### Finding the biaxial strain in the (001) plane at which CuBiTeO (P4/nmm) reaches a target mean nearest-neighbour distance

Calculations at the PET-OMat-S level in UPET were used to locate the biaxial strain in the (001) plane at which CuBiTeO (P4/nmm) attains a mean nearest-neighbour distance of 2.5140 Å, to within 0.0007 Å. Runs can be carried out only at -1, -0.5, 0, +0.5 and +1 %, with no intermediate settings.

A first calculation at 0 % gives a value of 2.5171 Å. It is known that stretching a crystal usually moves its atoms apart. As the value reached so far is too high, the search moves to the side this points to, where -1 % gives 2.5096 Å. From a straight line through the last two points, the target should lie at roughly -0.41 %. The run at -0.5 %, the nearest setting available, yields 2.5135 Å. With this result inside the tolerance, the search stops, having taken three runs in total.

All runs described above are summarised below, listed in the sequence in which they were performed.

```
strain (%)  mean nearest-neighbour distance (Å)
0                                        2.5171
-1                                       2.5096
-0.5                                     2.5135
```